Zr2Hf2SnS10 (P-3m1): dependence of the mean nearest-neighbour distance on biaxial strain in the (0001) plane

Target: a mean nearest-neighbour distance of 2.5586 Å (tolerance 0.0009 Å) for Zr2Hf2SnS10 (P-3m1), adjusted through the biaxial strain in the (0001) plane. Method: PBE+D3(BJ), VASP 6.6.1. The computed settings are restricted to -0.75, 0, +0.75 and +1.5 %.

The first run, at 0 %, gives 2.5528 Å.

It is known that stretching a crystal usually moves its atoms apart. As the value so far is too low, the next run used +1.5 % and yielded 2.5650 Å.

From a straight line through the previous two runs, the target is expected at about +0.71 %. The next run was therefore made at +0.75 % and gives 2.5588 Å.

The result at +0.75 %, 2.5588 Å, lies within the tolerance, so the search ends after three runs.